You wanted to know what biaxial strain in the (001) plane brings the volume per atom of ZrZnAgC2 (I-4m2) to 18.41 Å³, give or take 0.04 Å³. I ran r2SCAN calculations in the unnamed plane-wave code to find out. The calculations can only be run at -2.4, -1.6, -0.8 and 0 %.

The first run, at -0.8 %, gave 18.72 Å³. Because stretching a crystal usually gives it more volume, a value that is too high tells you which side of the range to search. I therefore went to -1.6 % and got 18.53 Å³. Drawing a straight line through the last two results gives about -2.11 % for the target. The closest setting I could use was -2.4 %, and there the result was 18.33 Å³. So the search ends without a match. The target, 18.41 Å³, falls between the results for the neighbouring settings -2.4 % and -1.6 %, and neither is within the tolerance. The closest result is 18.33 Å³, for -2.4 %. On a straight line between the two, the target would be met at about -2.08 %.

The table below gathers all of those runs, in the order they were made.

| strain (%) | volume per atom (Å³) |
|---|---|
| -0.8 | 18.72 |
| -1.6 | 18.53 |
| -2.4 | 18.33 |